You wanted to know at which biaxial strain in the (0001) plane LiNbS3 (R3c) has a volume per atom of 19.0 Å³, to within 0.1 Å³. I ran PET-MAD-S 1.6 in UPET 0.3.1 at several settings to find out. Only -4.5, -3, -1.5 and 0 % are available as settings for these runs.

At 0 %, the first result was 19.4 Å³. With the current value too high, and given that stretching a crystal usually gives it more volume, the sensible next step was -3 %. It produced 18.6 Å³. The last two runs, joined by a straight line, point to roughly -1.5 %. I used -1.5 %, the closest available, and it gave 19.0 Å³. This lands close enough to the target of 19.0 Å³, and the search ended after three runs.